## A crystal with a set band gap among crystals that contain yttrium

Candidates: 12 crystals that contain yttrium. Wanted: a band gap of 0.80 eV, tolerance 0.10 eV. The band gap is computed candidate by candidate with WC in FLEUR. The crystal structures were relaxed beforehand with PBEsol.

Known mean atomic mass of each candidate:

| candidate | mean atomic mass (u) |
|---|---|
| GdYPt2Pb2 (R3m) | 175 |
| LiYTe2 (R-3m) | 88 |
| YScAl2N4 (C2/m) | 30 |
| YScO3 (P-3m1) | 36 |
| YInAu2 (Heusler) | 149 |
| YAlInN3 (C2/m) | 45 |
| YGaRu3Bi (P-6m2) | 112 |
| Ba2YBiO6 (Fm-3m) | 67 |
| YTiGa (P4/nmm) | 69 |
| YSc3AlInN6 (Pmm2) | 37 |
| YCu5 (P6/mmm) | 68 |
| YTaO4 (P-4m2) | 56 |

Known trend for crystals that contain yttrium: as mean atomic mass rises, band gap mostly falls. The choice of candidates follows this.

Candidate 1 is GdYPt2Pb2. The calculated band gap is 0.00 eV. That is too low. Next comes a crystal with a lower mean atomic mass: YGaRu3Bi, at 112 u. It gives 0.00 eV. The value is too low, so the search moves to a lower mean atomic mass. LiYTe2 has 88 u, and its result is 0.74 eV. This is the crystal that was looked for. The search ends here.